My question here is which of 9 crystals that contain titanium reaches a transverse speed of sound of 3.082 km/s, with a tolerance of 0.090 km/s. I answered it by calculating candidates one after another with r2SCAN in the unnamed plane-wave code. For each candidate the mean atomic mass is already known. It is listed in the following table.

<table>
<tr><th>candidate</th><th>mean atomic mass (u)</th></tr>
<tr><td>HfTi3C4 (P4/mmm)</td><td>46.3</td></tr>
<tr><td>HfTiPC (P4/mmm)</td><td>67.3</td></tr>
<tr><td>TiRu (CsCl type)</td><td>74.5</td></tr>
<tr><td>HfTi2C3 (P-3m1)</td><td>51.7</td></tr>
<tr><td>TiWGe (I4mm)</td><td>101.4</td></tr>
<tr><td>Ti3Al2WC2 (P3m1)</td><td>50.7</td></tr>
<tr><td>TiWGe2 (P4mm)</td><td>94.2</td></tr>
<tr><td>ZrTiPb2O6 (P4mm)</td><td>64.9</td></tr>
<tr><td>TiNbSi (P3m1)</td><td>56.3</td></tr>
</table>

In earlier results for crystals that contain titanium, the mean atomic mass and the transverse speed of sound have mostly moved in opposite directions, a higher mean atomic mass going with a lower transverse speed of sound. I follow this trend in picking the next candidate. The search starts with HfTi2C3. Its transverse speed of sound is 4.891 km/s. The result is above the target. Moving to a higher mean atomic mass, I took TiRu, at 74.5 u, which gives 3.731 km/s. Since the value exceeds the target, the next candidate should have a higher mean atomic mass. I chose TiWGe2 (94.2 u) and obtained 3.005 km/s. The calculation for TiWGe2 gives 3.005 km/s, which satisfies the target. I needed three runs in all.